Using the unnamed code with PBEsol, we search for the strain along [110] under uniaxial stress that brings the density of states near the Fermi level of Mn3Ga (Fm-3m) to 0.838 states/eV per atom within 0.010 states/eV per atom. The accessible settings are restricted to 0, +1.5, +3 and +4.5 %.

We begin at 0 % and obtain 1.047 states/eV per atom. An end setting was tried first, and its result exceeded the target. Settings on one side are left, so +3 % is run next, yielding 0.893 states/eV per atom. The last two results, joined by a straight line, meet the target near +4.1 %. At +4.5 %, the closest available setting, the value is 0.839 states/eV per atom. This satisfies the tolerance, and the search is complete after three runs.

The table below lists every run in chronological order.

| strain (%) | DOS within 0.2 eV of the Fermi level (states/eV per atom) |
|---|---|
| 0 | 1.047 |
| 3 | 0.893 |
| 4.5 | 0.839 |